### A screen of crystals of 5 elements for a desired effective electron mass

The question addressed here is which of 12 crystals of 5 elements has an effective electron mass of 0.331 mₑ, within 0.010 mₑ. The effective electron mass is calculated with r2SCAN in the unnamed plane-wave code for one candidate at a time.

As a starting point, the table below collects the band gap of each candidate, as obtained in earlier calculations.

```
candidate       structure  band gap (eV)
Mg2Zn2SiSnO8         Imm2            2.6
ZrHf2SnPb4O12        Amm2            2.7
Al2In4SbAs3P2          P1            0.8
La2HSeSF            P-6m2            2.3
SnH5CI3N2            Amm2            1.0
ZnCu2SiSeS3            Cm            1.4
AlGaIn2Se4S2           P1            0.5
ScAlGaInO6             R3            3.8
BaSr2CaSb2O          I4mm            1.3
Ca2LiMg2B3N6         Fmmm            2.6
BaSrHfSnO6          F-43m            4.9
AlGa2Cd3Sb3Te3         Cm            0.6
```

For crystals of 5 elements, earlier results indicate that a larger band gap mostly comes with a larger effective electron mass. This relation is used to direct the search.

The search opens with AlGa2Cd3Sb3Te3, for which the effective electron mass comes to 0.052 mₑ. With the value too low, the next choice is ScAlGaInO6, which has a larger band gap of 3.8 eV and gives 0.370 mₑ. Because the value exceeds the target, ZrHf2SnPb4O12 is tried next, since its band gap of 2.7 eV is smaller. It returns 0.329 mₑ. This is accordingly the crystal that the search set out to find.